At which pressure does the lattice parameter c of NbS (NiAs type) reach 6.578 Å, within 0.003 Å? Calculations with r2SCAN in the unnamed code are used to find out. No setting other than 0, 2.5, 5 and 7.5 GPa is available for a run.

At 0 GPa, the starting point, the result is 6.633 Å. So far the result is too high. It is known that pressure usually shortens the lattice parameters. The search therefore moves to 5 GPa, which gives 6.596 Å.

A linear estimate from the last two results puts the target near 7.4 GPa. The closest setting available, 7.5 GPa, gives 6.579 Å. At 7.5 GPa, with 6.579 Å, the target of 6.578 Å is met after three runs.